The goal is to find the pressure at which the mean nearest-neighbour distance of ZrMoO5 (I4mm) comes to 1.889 Å, give or take 0.002 Å. The tool for this is SevenNet-l3i5, run in SevenNet. The calculations could be run only at 0, 4, 8 and 12 GPa.

We start at 12 GPa. The result is 1.844 Å. A known effect guides the next step: pressure usually brings the atoms closer together. The value so far is too low. So the search moves to 8 GPa. That run gives 1.852 Å. The change went the right way without arriving. So the next run moves on to 4 GPa. It returns 1.869 Å. Following a straight line through the last two points leads to about −0.7 GPa. The nearest setting on offer is 0 GPa, and it yields 1.889 Å. It lies within the tolerance of the target. No further run is needed.

The table that follows sums up the runs, from first to last.

```
pressure (GPa)  mean nearest-neighbour distance (Å)
12                                            1.844
8                                             1.852
4                                             1.869
0                                             1.889
```